At which strain along [010] under uniaxial stress does the transverse strain of Ag3Sn (Pmmn) reach -0.250 %, to within 0.050 %? Calculations with TM in VASP answer this. No setting other than -1.5, -0.75, +0.75 and +1.5 % can be run.

The first run, at +1.5 %, gives -0.533 %.

So far the result is too low. It is known that a crystal that is stretched in one direction usually shrinks across it. The search therefore moves to +0.75 %, which gives -0.216 %.

The result is within the tolerance. The search is complete after two runs.

By interpolation, the setting for exactly -0.250 % is about +0.830 %.